## In search of the right share of Ge replaced by C: the volume per atom of Si2GeSn (P31m)

At which share of Ge replaced by C does the volume per atom of Si2GeSn (P31m) reach 24.002 Å³, within 0.300 Å³? Calculations with PBEsol in VASP are used to answer this question. Within this study, a crystal can be computed at 0, 33.3, 66.7 and 100 % only.

An initial run is made at 66.7 %, and it gives 19.138 Å³. The value falls short of the target. Since one point alone gives no direction, a further run follows at 33.3 %, yielding 21.392 Å³.

The step helped but fell short, so the setting is pushed on to 0 %, giving 23.881 Å³. The value is acceptably close to 24.002 Å³, and no further runs are required.

The runs described above are gathered here in a single table, arranged in the order of their execution.

```
share replaced (%)  volume per atom (Å³)
66.7                              19.138
33.3                              21.392
0                                 23.881
```